Biaxial strain in the (0001) plane needed for a given minimum direct gap in BN (P-6m2)

Target: a minimum direct gap of 4.19 eV ± 0.02 eV for BN (P-6m2). Setting varied: biaxial strain in the (0001) plane. Method: LDA, run in GPAW 26.7.0. Only the settings -3, -1.5, 0, +1.5 and +3 % are available for runs.

The first run, at 0 %, gives 4.32 eV. Too high. With one run the direction is unknown, so a second run is made at −1.5 %. It gives 4.44 eV. The last two runs give a linear estimate of about +1.6 %. At +1.5 %, the nearest available setting, the result is 4.20 eV. This matches the target of 4.19 eV within the tolerance, so the search ends after three runs.